# Finding the biaxial strain in the (110) plane that sets the mean nearest-neighbour distance of InP (zinc blende)

We look for the biaxial strain in the (110) plane at which InP (zinc blende) has a mean nearest-neighbour distance of 2.5305 Å. A deviation of up to 0.0010 Å is accepted. Each run is a Vashishta calculation with LAMMPS. Runs can be done at -2.25, -1.5, -0.75 and 0 % and nowhere else. Any answer has to come from one of these settings.

Starting point: 0 %. This gives 2.5411 Å. So far the result is too high. From physics, stretching a crystal usually moves its atoms apart. The next setting is chosen on the side this points to. -1.5 % gives 2.5213 Å. The last two runs suggest, by a straight line, a setting of about -0.80 %. The closest we can use is -0.75 %. It gives 2.5309 Å. This matches 2.5305 Å within the tolerance. No further runs are needed.